Matching the mean nearest-neighbour distance of ZrTi7N4 (Amm2) to a goal through the strain along [001] under uniaxial stress

We want to find the strain along [001] under uniaxial stress at which ZrTi7N4 (Amm2) has a mean nearest-neighbour distance of 2.008 Å, give or take 0.001 Å. To find it, we run GFN1-xTB calculations in tblite. The available settings are limited to -3, -2, -1 and 0 %.

We start at 0 % and get 2.014 Å.

Our current value is too high, and stretching a crystal usually moves its atoms apart. The search therefore moves to -2 %, which gives 2.009 Å.

This lies within the tolerance around the target of 2.008 Å, and the search stops after two runs.